In this part I wanted to find out at which strain along [010] under uniaxial stress the minimum direct gap of LiZnSb (P6_3mc) reaches 0.31 eV, within 0.02 eV. To answer this I ran calculations with LDA in SIESTA 5.4.2. My calculations are limited to the settings -2.4, -1.2, 0, +1.2 and +2.4 %.

I began with a run at -1.2 %, which gave 0.47 eV. With the value too high and only one point so far, I needed a second run to see the trend. At +1.2 % I got 0.30 eV. Since this lies within the tolerance, I took it as the final result and stopped. If I interpolate between the runs, exactly 0.31 eV would be reached at about +1.06 %.